For ZrO2 (fluorite), the pressure is sought at which the minimum optical phonon frequency equals 230.5 cm⁻¹ to within 2.0 cm⁻¹. The minimum optical phonon frequency is calculated with PBE using VASP. It should be recorded that runs were possible at 0, 2.5, 5, 7.5 and 10 GPa and at no other settings.

The series began at 10 GPa, with a result of 263.9 cm⁻¹.

Because the first run was made at the extreme setting and its result was too high, the search can proceed in one direction only. The run at 7.5 GPa followed and gave 253.7 cm⁻¹.

A straight line through the last two runs reaches the target at about 1.8 GPa. The nearest available setting, 2.5 GPa, gave 231.7 cm⁻¹.

The target is thus met within the tolerance, and the search concludes.

All runs mentioned so far are summarised below, in the order they were made.

| pressure (GPa) | min. optical phonon at Γ (cm⁻¹) |
|---|---|
| 10 | 263.9 |
| 7.5 | 253.7 |
| 2.5 | 231.7 |